### Share of Rb replaced by W as a handle on the shear modulus of Rb (bcc)

The goal is a shear modulus of 108.6 GPa, within 20.0 GPa, for Rb (bcc). The setting to adjust is the share of Rb replaced by W, and each run uses PBEsol in Quantum ESPRESSO 7.5. You may choose from 0, 25, 75 and 100 %, and no other settings are possible.

At 100 %, the first run gives 154.7 GPa. Since the starting setting was an extreme one and its result came out too high, the search can only move in one direction. Trying 25 % gives 3.7 GPa. Taking a straight line through the last two points, the target falls at about 77 %. Running at the nearest setting, 75 %, gives 49.2 GPa. The search ends without a match. The settings 75 % and 100 % are next to each other among those available, and 108.6 GPa falls between their results, but neither result is within the tolerance. The nearest is 100 % at 154.7 GPa, and a linear interpolation puts the target at roughly 89 %.